**Locating a target minimum optical phonon frequency among crystals that contain nitrogen**

The search is for a crystal among 11 crystals that contain nitrogen whose minimum optical phonon frequency is 47.32 cm⁻¹, within 4.00 cm⁻¹. Candidates are calculated one at a time with PBEsol in VASP 6.6.1. From earlier calculations, the bulk moduli of the candidates are as follows.

```
candidate   structure  bulk modulus (GPa)
HfTi2MoN4        Pmm2                 307
TaMo2CN2        P-6m2                 372
Hf3TiN4        P4/mmm                 287
HfTi4N5          Immm                 292
Al3Ga3AsN5       P3m1                 146
BaNa2IN        P4/mmm                  32
LaMgBN         P4/nmm                 100
AlInSbN          Pmm2                  77
Sc2Ga3InN6      P-3m1                 212
Ni2NCl          P-4m2                 109
Ga3In2N5          R3m                 160
```

For crystals that contain nitrogen, previous results indicate that the minimum optical phonon frequency is mostly higher where the bulk modulus is higher. The search uses this to select candidates.

First, Ni2NCl is calculated. Its minimum optical phonon frequency comes out as 146.22 cm⁻¹. The result is too high. The next candidate therefore has a lower bulk modulus: AlInSbN, at 77 GPa, which gives 78.69 cm⁻¹. The last two results, joined by a straight line, point to a bulk modulus of about 62 GPa. The next candidate is BaNa2IN, whose bulk modulus of 32 GPa comes closest, and it gives 48.41 cm⁻¹. This crystal is therefore the one sought, and the search ends.